Using r2SCAN+rVV10 in VASP, I searched for the number of layers at which the energy above the bulk of ZnPbO2 (P4mm) equals 0.52 J/m², within a tolerance of 0.01 J/m². As it stands, we can compute results at 1, 2, 3 and 4 layers and at no other settings.

I began at 1 layer, which gave 0.35 J/m².

3 layers was tried next, because the first run, made at the end of the range of settings, gave a value that was too low and left candidates on one side only. It gave 0.47 J/m².

The value moved toward the target without reaching it. Continuing in the same direction, the run at 4 layers gave 0.52 J/m².

With this result the target is met within the tolerance, after three runs.